# Controlling the basal-plane lattice thermal conductivity at 300 K of LiScS2 (R-3m) with the pressure

We want to find the pressure at which the basal-plane lattice thermal conductivity at 300 K of LiScS2 (R-3m) reaches 14.60 W/(m K), within 0.30 W/(m K). To answer this, we run PBEsol calculations in GPAW. Keep in mind that runs are possible at 0, 2, 4 and 8 GPa and at no other settings.

At 0 GPa, the first calculation yields 7.60 W/(m K). Since the first run sat at an extreme setting and gave too low a value, only one direction is left to search. The next run used 2 GPa. It gave 9.13 W/(m K). A straight line through the last two runs reaches the target at about 9.2 GPa. The nearest setting available is 8 GPa, which gives 14.54 W/(m K). This is within the tolerance, so the search ends here.